### Finding the biaxial strain in the (100) plane that gives NiPtSi2 (Pmn2_1) its wanted mean nearest-neighbour distance

For NiPtSi2 (Pmn2_1), we search for the biaxial strain in the (100) plane that brings the mean nearest-neighbour distance to 2.3690 Å, within 0.0008 Å. Each run uses PBE in VASP. Only the settings -1.6, -0.8, 0, +0.8 and +1.6 % are available for a run, and the search stays within them.

We start at +1.6 % and obtain 2.3738 Å. At this point the value is too high. The next run uses 0 %, because stretching a crystal usually moves its atoms apart, and it gives 2.3668 Å. A straight line through the last two runs reaches the target at about +0.50 %. The nearest available setting is +0.8 %, and it gives 2.3707 Å. Between 0 % and +0.8 %, which sit next to each other among the settings, the result crosses 2.3690 Å. Neither value lies within the tolerance, so the search ends without a match. +0.8 % gives the nearest result, 2.3707 Å. Interpolating linearly, the target falls at about +0.45 %.